**Finding the pressure that gives CaSi (Cmcm) a chosen volume per atom**

For CaSi (Cmcm), we search for the pressure that brings the volume per atom to 20.87 Å³, allowing a deviation of 0.10 Å³. All runs use PBEsol in ABINIT. Only the following settings are available for runs: 0, 2, 4, 6 and 8 GPa.

Starting at 0 GPa, we find 22.99 Å³. The value so far is too high. Since pressure lowers the volume per atom, the next setting should be 2 GPa. The run at 2 GPa gives 22.24 Å³. From a straight line through the last two points we estimate 5.7 GPa. The closest setting available is 6 GPa, giving 21.04 Å³. Still short of the target, we go on in the same direction to 8 GPa, which yields 20.55 Å³. Between 6 GPa and 8 GPa, which are adjacent settings, the result crosses the target of 20.87 Å³. Neither of them is within the tolerance, however. Of the two, 6 GPa comes closest with 21.04 Å³. Drawing a straight line between the two results, we would expect the target at about 6.7 GPa.